Calculations with PBEsol, run in GPAW, were used to find the strain along [1-100] under uniaxial stress that brings the uniaxial stress of SnC (P6_3mc) to −3.1 GPa, allowing a deviation of 0.7 GPa. Calculations for this entry are available only at -3, -1.5, +1.5 and +3 %.

A first calculation at −3 % returns −7.1 GPa. So far the result is too low. It is known that more stretching needs more tensile stress, so +1.5 % is the natural next step, and it gives 3.5 GPa. A straight line through the last two runs reaches the target at about −1.3 %. The nearest available setting is −1.5 %, which gives −3.5 GPa. This meets the target of −3.1 GPa within the tolerance, and the search is complete.